## Target maximum gap near the Fermi level among point defects in crystals that contain zinc

Among 11 point defects in crystals that contain zinc, the workflow seeks one with a maximum gap near the Fermi level within 0.050 eV of 0.525 eV, calculating the maximum gap near the Fermi level with PBEsol in GPAW 26.7.0 for one candidate at a time. Each candidate's distance to the site's neighbours, as obtained in earlier calculations, is given here.

| candidate | crystal structure | defect | mean distance to neighbours (Å) |
|---|---|---|---|
| ZnCdSeS | Pmm2 | Ag-doped, cell of 32 atoms | 2.5203 |
| Cu2ZnSnS4 | I-42m | Al-doped, cell of 32 atoms | 2.2834 |
| ZnO | rock salt | 6.25% H | 2.1708 |
| KZnF3 | cubic perovskite | 25% Ga | 2.0470 |
| ZnCdTe2 | P3m1 | Se-doped, cell of 36 atoms | 2.5914 |
| Mg3Zn5O8 | Pm | F-doped, cell of 32 atoms | 2.1710 |
| Zn2CdSeS2 | P3m1 | Li-doped, cell of 24 atoms | 2.4160 |
| K6ZnS4 | P6_3mc | 12.5% As | 2.4698 |
| SrZn2P2 | P-3m1 | Al-doped, cell of 30 atoms | 2.4106 |
| Zn6TeSeS4 | R3 | Al-doped, cell of 24 atoms | 2.3923 |
| CdZnS2 | Cmc2_1 | 25% Sb, −2% biaxial strain in the (10-10) plane | 2.7445 |

Among point defects in crystals that contain zinc, earlier results show that a larger distance to the site's neighbours mostly goes with a smaller maximum gap near the Fermi level. This guides the choice of candidates.

1. Run 1: KZnF3 with 25% Ga, giving 2.573 eV.
2. Since the value is too high, the next candidate is CdZnS2 with 25% Sb, whose distance to the site's neighbours is larger (2.7445 Å). Result: 0.368 eV.
3. This is too low, so the next candidate has a smaller distance to the site's neighbours: Se-doped ZnCdTe2, with 2.5914 Å. It gives 0.781 eV.

After three runs, the search stops with no crystal found. The results and the guiding rule place the required distance to the site's neighbours between 2.5914 Å and 2.7445 Å. None of the remaining candidates lies there, and the nearest value obtained is 0.368 eV, for CdZnS2 with 25% Sb.